At which biaxial strain in the (001) plane does the density of Li9BiSb2 (Immm) reach 4.087 g/cm³, within 0.010 g/cm³? Calculations with PBEsol in GPAW 26.7.0 answer this. Calculations can be done for -1.5, -0.75, 0, +0.75 and +1.5 % and for no other setting.

A run at 0 % comes first. It gives 4.032 g/cm³. The value so far is too low. We know that stretching a crystal usually lowers its density. This points to -1.5 % as the next setting. It gives 4.145 g/cm³.

A straight line through the last two runs reaches the target at about -0.73 %. The nearest available setting is -0.75 %. It gives 4.088 g/cm³. This is within the tolerance of the target, 4.087 g/cm³. The search ends here, after three runs.

Here are the runs described above, listed in the order made.

```
strain (%)  density (g/cm³)
0                     4.032
-1.5                  4.145
-0.75                 4.088
```